Which of 11 crystals that contain sodium has a mean nearest-neighbour distance of 1.5348 Å, within 0.0600 Å? The mean nearest-neighbour distance is calculated with PBEsol in GPAW, one candidate at a time.

For every candidate the mean atomic mass is known in advance:

\begin{tabular}{lrr}
\hline
candidate & structure & mean atomic mass (u) \\
\hline
NaAuS & P6\_3/mmc & 84.0 \\
NaYSO & P3m1 & 40.0 \\
Na2PtS2 & Immm & 61.0 \\
Na3Ag2 & P4/mmm & 56.9 \\
Na3MnPCO7 & P2\_1/m & 21.5 \\
Na6ZnGa2 & C2/m & 38.1 \\
Na3I2Br & P-3m1 & 67.1 \\
NaPTeH2O3 & Cm & 28.9 \\
RbNaTa2O6 & P4/mmm & 56.6 \\
Na6ZnGa2 & R-3m & 38.1 \\
KNaLi2Te2 & Pccm & 55.2 \\
\hline
\end{tabular}

Earlier results for crystals that contain sodium show that those with a higher mean atomic mass mostly have a larger mean nearest-neighbour distance. This guides the choice of candidate.

KNaLi2Te2 comes first. Its mean nearest-neighbour distance is 2.9772 Å. That is too high, so the next candidate has a lower mean atomic mass: NaPTeH2O3, at 28.9 u. It gives 1.5281 Å. A match. Search finished after two runs.